Search for a given mean nearest-neighbour distance in crystals of space group Amm2

Question: which of 13 crystals of space group Amm2 has a mean nearest-neighbour distance of 1.50 Å, within 0.05 Å? The mean nearest-neighbour distance is calculated with PBE+D3(BJ) in VASP, one candidate at a time. Already known for all candidates is the mean atomic mass:

\begin{tabular}{lr}
\hline
candidate & mean atomic mass (u) \\
\hline
AlB2P3 & 23.6 \\
Li3AgO8 & 21.4 \\
B2AsN & 27.6 \\
Sb2Br5Cl & 84.8 \\
B6SbN5 & 21.4 \\
AlB2As3 & 45.6 \\
SrHfTe6 & 129.0 \\
AlB2N3 & 15.1 \\
GePN3 & 29.1 \\
Al2InB3N6 & 23.8 \\
HfTiTe10 & 125.2 \\
AlGa2B3As6 & 54.0 \\
AlB5Sb6 & 67.6 \\
\hline
\end{tabular}

The choice is guided by earlier results for crystals of space group Amm2: a higher mean atomic mass has mostly come with a larger mean nearest-neighbour distance.

HfTiTe10 comes first. Its mean nearest-neighbour distance is 2.86 Å. This is too high. The next candidate should have a lower mean atomic mass. AlB2P3, at 23.6 u, gives 1.97 Å. The result is too high. Next comes AlB2N3, whose mean atomic mass is lower (15.1 u). It gives 1.55 Å. This crystal is the one the search was looking for.